The extinction coefficient at 193 nm of crystals of three elements and a search for a target value

Here we search 13 crystals of three elements for an extinction coefficient at 193 nm of 2.52. The tolerance is 0.10. We calculate one candidate after the other with HSE06 in VASP 6.6.1. The table below lists the minimum direct gap for every candidate, taken from earlier calculations.

```
candidate                  minimum direct gap (eV)
Sc2Ge2O7 (C2/m)                                6.4
MgSiAs2 (I-42d)                                1.8
W3MoO12 (I4mm)                                 1.5
Ge3PbTe4 (R3m)                                 1.1
ZnSnP2 (I-42d)                                 1.7
MgSiO3 (Cmcm)                                  7.1
Li3NbO4 (I-43m)                                5.7
MgSiP2 (I-42d)                                 2.0
Ca2GeO4 (I4/mmm)                               5.6
TiGeO3 (cubic perovskite)                      3.2
CuBSe2 (I-42d)                                 2.4
VCuO3 (R-3)                                    1.8
Mg2AsP7 (P1)                                   1.3
```

To choose, we use what earlier results show for crystals of three elements. Those with a larger minimum direct gap mostly have a lower extinction coefficient at 193 nm. We begin with Sc2Ge2O7 and get 0.01. We are below the target. So we look for a smaller minimum direct gap. Mg2AsP7, at 1.3 eV, gives 2.44. The search is over after two runs: this crystal is the one we were looking for.